The task is to determine the biaxial strain in the (0001) plane that brings the maximum zone-centre phonon frequency without LO shift of WMoTe2S2 (P-6m2) to 406.5 cm⁻¹ within 0.5 cm⁻¹. All runs use MACE-MPA-0+D3(BJ) in MACE. The accessible settings are limited to -1.5, -0.75, 0, +0.75 and +1.5 %.

Run 1 at 0 %: 403.8 cm⁻¹. Since the result falls short of the target and a single point gives no direction, a probe at −1.5 % follows. It returns 408.5 cm⁻¹. Drawing a straight line through the last two points puts the target near −0.86 %. The run at −0.75 %, the closest available setting, gives 406.2 cm⁻¹. The result meets the target of 406.5 cm⁻¹ within tolerance. The search ends after three runs.